# Finding the thickness of a film with (100) faces at which TaNbN2 (Imm2) reaches a chosen mean nearest-neighbour distance

Calculations with PBE in VASP are used to find out which thickness of a film with (100) faces brings the mean nearest-neighbour distance of TaNbN2 (Imm2) to 2.1104 Å, to within 0.0020 Å. Only a fixed set of settings is available for the runs, namely 4.4, 5.9, 7.4 and 8.9 Å.

Starting at 5.9 Å, the calculated value is 2.1152 Å. This is too high, and one run alone does not show which way to go, so a second run is made at 7.4 Å. It gives 2.1476 Å. This moved away from the target, so the next run goes in the other direction, to 4.4 Å. This gives 2.1095 Å. This result is close enough to the target of 2.1104 Å, and the search stops after three runs.